The pressure is sought at which the c-axis product of resistivity and mean free path of MgB2 (P6/mmm) comes to 10.027 ×10⁻¹⁶ Ω m², to within 0.040 ×10⁻¹⁶ Ω m². Runs use PBE with VASP 6.6.1. The entries for this crystal cover 0, 3, 6 and 9 GPa and no other settings.

First run: 0 GPa, giving 10.600 ×10⁻¹⁶ Ω m². Because the first run, at the end of the range, gave too high a value, all remaining candidates lie on one side. The next is 6 GPa, with a result of 10.026 ×10⁻¹⁶ Ω m². The result lies within the tolerance, and the search stops here.